Screening crystals of space group Cm by mean nearest-neighbour distance

Target: a mean nearest-neighbour distance of 2.71 Å, within 0.04 Å. Candidates: 11 crystals of space group Cm. Each is calculated in turn with LDA, using CP2K.

For all candidates, the mean atomic mass is already available:

```json
[
  {"candidate": "InSb3Te5Se", "mean atomic mass (u)": 119.71},
  {"candidate": "MgZnCd2Te4", "mean atomic mass (u)": 103.11},
  {"candidate": "Al2In2BAs5", "mean atomic mass (u)": 66.90},
  {"candidate": "In5BP6", "mean atomic mass (u)": 64.23},
  {"candidate": "Ge4Sn3C3", "mean atomic mass (u)": 68.27},
  {"candidate": "Si4GeSn3", "mean atomic mass (u)": 67.64},
  {"candidate": "P4SeS5", "mean atomic mass (u)": 36.32},
  {"candidate": "MgCdHgO3", "mean atomic mass (u)": 64.22},
  {"candidate": "SiC", "mean atomic mass (u)": 20.05},
  {"candidate": "B2AsN", "mean atomic mass (u)": 27.64},
  {"candidate": "Al3B3PN5", "mean atomic mass (u)": 17.87}
]
```

In earlier results for crystals of space group Cm, mean atomic masses and mean nearest-neighbour distances mostly rise together. A higher mean atomic mass thus suggests a larger mean nearest-neighbour distance. For InSb3Te5Se, the first candidate, the mean nearest-neighbour distance is 2.82 Å. Too high, so next a crystal with a lower mean atomic mass: MgZnCd2Te4, at 103.11 u. It gives 2.70 Å. With this result the target 2.71 Å is met, and this crystal is the answer.